Choosing the strain along [100] under uniaxial stress at which AlIn2As3 (Pm) attains a required uniaxial stress

For AlIn2As3 (Pm), which strain along [100] under uniaxial stress gives a uniaxial stress of 1.572 GPa, within 0.200 GPa? We answer this with calculations in MACE, using MACE-MPA-0. Runs are possible at -2.4, -1.2, +1.2 and +2.4 % and at no other settings.

We begin at +1.2 %, which gives 0.788 GPa. As things stand the result is too low. We know that more stretching needs more tensile stress, and this points towards +2.4 %. That setting gives 1.585 GPa. The value lies inside the tolerance, so the search finishes with two runs.